This search covers 9 films that contain indium. The goal is an electron affinity of 4.138 eV within 0.030 eV, and we calculate candidates one at a time using PBE in GPAW 26.7.0. All calculations start from structures relaxed with r2SCAN. From earlier calculations, the band gap is already known for every candidate:

\begin{tabular}{lrrr}
\hline
candidate & crystal structure & film & band gap (eV) \\
\hline
In2SbP(11-20) & P3m1 & 4.4 Å & 1.7 \\
InSb(10-10) & wurtzite & 15.9 Å & 0.4 \\
Al2InAs3(11-20) & P3m1 & 8.2 Å & 1.2 \\
InP(11-20) & wurtzite & 8.4 Å & 1.6 \\
InAs(110) & zinc blende & 12.9 Å & 0.6 \\
AlInP2(100) & Pmn2\_1 & 8.0 Å & 2.0 \\
In3As2N(100) & I-4m2 & 4.1 Å & 0.3 \\
InCl(001) & Cmcm & 13.4 Å & 1.8 \\
CuInS2(110) & I-42d & 9.7 Å & 0.7 \\
\hline
\end{tabular}

Past results for films that contain indium point the way: a larger band gap has mostly come with a smaller electron affinity, and the choice follows from that.

The search begins with In2SbP(11-20). Its electron affinity is 3.405 eV. Below the target. InAs(110) has a smaller band gap, 0.6 eV, and gives 4.117 eV. This is the crystal we were looking for, so the search stops here.